### Finding a crystal with a set shear modulus among crystals that contain molybdenum

Goal: find among 10 crystals that contain molybdenum a crystal whose shear modulus is 110 GPa, within 6 GPa. Each candidate was calculated separately with PET-OMAD-S in UPET. The table below lists the formation energy of each candidate, taken from earlier calculations.

| candidate | formation energy (eV/atom) |
|---|---|
| ZrMoCN (P4/mmm) | −0.856 |
| WMoN2 (P-3m1) | −0.512 |
| MoPN3 (Amm2) | −0.401 |
| ZrNb2Mo3N6 (P3m1) | −0.932 |
| Al4RuMo (Cmmm) | −0.372 |
| TaMo3N4 (P2/m) | −0.760 |
| TiMoN2 (P-3m1) | −1.165 |
| Ti3Mo3Si4 (Amm2) | −0.688 |
| W2MoSi6 (C222) | −0.452 |
| TaMoSi (Fmmm) | −0.484 |

Among crystals that contain molybdenum, a higher formation energy had mostly gone with a lower shear modulus in earlier results, and we chose candidates accordingly.

1. For ZrNb2Mo3N6, the first candidate, the result was 176 GPa.
2. This was too high, so a crystal with a higher formation energy came next: Ti3Mo3Si4, whose formation energy is −0.688 eV/atom. It gave 109 GPa.

That matched the target of 110 GPa, and no further crystals were checked.